At which shear strain between [0001] and [11-20] does the minimum direct gap of NaLiNb2O6 (R3) come to 3.106 eV, within 0.005 eV? Calculations with PBEsol in Quantum ESPRESSO are used to answer this. Calculations are available only at the following settings: 0, +0.75, +1.5 and +2.25 %.

The first run, at 0 %, gives 3.171 eV. The first run used the extreme setting at one end of the available range, and its value was already too high. Only settings on one side of it could therefore bring the value down, and the next run used +1.5 %, which gave 3.106 eV. This lies within the tolerance of the target value, and the search ends here.